# Finding the strain along [100] under uniaxial stress that gives Zr2HfTiN4 (Pmm2) the wanted uniaxial stress

The task is to find out at which strain along [100] under uniaxial stress the uniaxial stress of Zr2HfTiN4 (Pmm2) equals -4.6 GPa, within 0.4 GPa, using calculations with PET-MAD-S 1.6 in UPET. One practical point before we go on: calculations can be done only at -1.5, -0.75, +0.75 and +1.5 %.

The first run, at +0.75 %, gives 2.2 GPa. So far the value is too high. Here some physics helps: more stretching needs more tensile stress. Following that, we try -1.5 % and get -4.5 GPa. That is close enough to the target of -4.6 GPa, so the search stops here after two runs.